This search covered 11 crystals that contain niobium and sought a longitudinal speed of sound of 8.40 km/s, within 0.20 km/s. Each candidate was calculated individually with PET-OMAD-S using UPET 0.3.1.

The following table contains the mean atomic mass of all candidates, which was known in advance.

```
candidate              mean atomic mass (u)
Nb5Al2C3 (R-3m)                       55.45
Ta2Nb (CdI2 type)                    151.60
TaNbVN3 (P3m1)                        61.14
NbRhGe (half-Heusler)                 89.48
Li3NbTe3S (R3m)                       66.07
Nb3Sb (Pm-3n)                        100.12
ScNbVMo (Pm)                          71.19
NbInO4 (P2/c)                         45.29
NbSnC2 (R3m)                          58.91
NbMoB4 (P6/mmm)                       38.68
Ta2Nb4N3 (C2/m)                       86.17
```

Earlier results for crystals that contain niobium showed that those with a higher mean atomic mass mostly had a lower longitudinal speed of sound. This trend guided the choice of candidates.

1. First, 5.98 km/s was obtained for Ta2Nb4N3.
2. The result fell short of the target, so a candidate with a lower mean atomic mass was calculated next. For NbMoB4, with 38.68 u, the result was 8.31 km/s.

This crystal was accordingly the one sought, and no further candidates were examined after two runs.